Among 9 crystals that contain caesium, the aim is to find one whose band gap equals 4.52 eV to within 0.20 eV. Candidates are calculated one after another with rev-vdW-DF2 in CP2K.

Each candidate's mean atomic mass is known in advance and appears in the following table.

| candidate | structure | mean atomic mass (u) |
|---|---|---|
| Cs2PdI2Br4 | I4/mmm | 105 |
| CsNaPdI2Br4 | I-4m2 | 93 |
| Cs2PdPt2Se4 | Fmmm | 120 |
| Cs4HgP2 | R-3m | 113 |
| CsBiF4 | R-3m | 70 |
| Cs4Sn4BrCl11 | Pm | 74 |
| CsRbCd2Br6 | Fm-3m | 92 |
| CsCdBr3 | cubic perovskite | 97 |
| Cs2Ca2BrCl5 | Cmmm | 60 |

For crystals that contain caesium, earlier results indicate that the mean atomic mass and the band gap mostly move in opposite directions: a higher mean atomic mass tends to accompany a smaller value of band gap. The choice of candidates follows this.

For Cs2Ca2BrCl5, the first candidate, the calculation gives 4.96 eV.

To bring the value down, the next candidate is CsBiF4, with a higher mean atomic mass of 70 u. Its result is 4.61 eV.

This crystal matches the target 4.52 eV, so the search stops here after two runs.